Searching among crystals that contain cadmium for a given mean nearest-neighbour distance

With PBEsol in VASP, the mean nearest-neighbour distance of 10 crystals that contain cadmium is calculated in turn to find one within 0.0500 Å of 1.6978 Å. Known values of mean atomic mass for the candidates:

| candidate | structure | mean atomic mass (u) |
|---|---|---|
| CdCN2 | R-3m | 38.1 |
| CdPbS2O6 | Pm | 48.0 |
| Cd2Sn2Pb2TeSe5 | Cm | 116.6 |
| CdTe | wurtzite | 120.0 |
| Zn3Cd3Se5S | P3m1 | 80.0 |
| Cs2CdPbF6 | R-3m | 69.9 |
| Cd3Ni | Cu3Au type | 99.0 |
| BaCd2Sb2 | P-3m1 | 121.1 |
| Zn3Cd | Imm2 | 77.1 |
| MgCdTeSe | I2_12_12_1 | 85.8 |

The choice is guided by earlier results for crystals that contain cadmium: where the mean atomic mass is higher, the mean nearest-neighbour distance is mostly larger as well.

The first result, for Zn3Cd3Se5S, is 2.4889 Å.

This is above the target. A candidate with a lower mean atomic mass should help, and CdCN2 has one, at 38.1 u. Its result is 1.5168 Å.

By a straight line through the last two points, the target lies at a mean atomic mass near 45.9 u. The closest candidate left, CdPbS2O6 at 48.0 u, yields 1.7315 Å.

Being close enough to 1.6978 Å, this crystal ends the search.